The density is to be calculated, candidate by candidate, for 9 crystals of space group P4/mmm until one matches 5.57 g/cm³ within 0.40 g/cm³. All runs use r2SCAN+rVV10 in the unnamed plane-wave code.

Each candidate's mean atomic mass, known in advance, is given in the table.

| candidate | mean atomic mass (u) |
|---|---|
| InCuPd2 | 97.80 |
| Al5Fe3 | 37.81 |
| Mg2ZnCdSe4 | 67.79 |
| Ca3ZnO4 | 31.20 |
| NiPt | 126.89 |
| Hg4Te2SeS | 146.07 |
| Sr3Fe2CoO6 | 44.12 |
| Mg2ZrTiO6 | 28.37 |
| CuW | 123.69 |

For crystals of space group P4/mmm, a higher density has mostly been found together with a higher mean atomic mass, and the selection relies on this.

The search begins with Hg4Te2SeS. Its calculated density is 9.73 g/cm³. The value is too high. Next comes InCuPd2, with a lower mean atomic mass of 97.80 u, giving 10.80 g/cm³. InCuPd2 departs from the rule of thumb, as its result lies further from the target. Factors beyond mean atomic mass play a role. To lower the result, the search moves to a lower mean atomic mass with Sr3Fe2CoO6 (44.12 u), which gives 5.51 g/cm³. With the target of 5.57 g/cm³ met, this crystal is the one sought, found after three runs.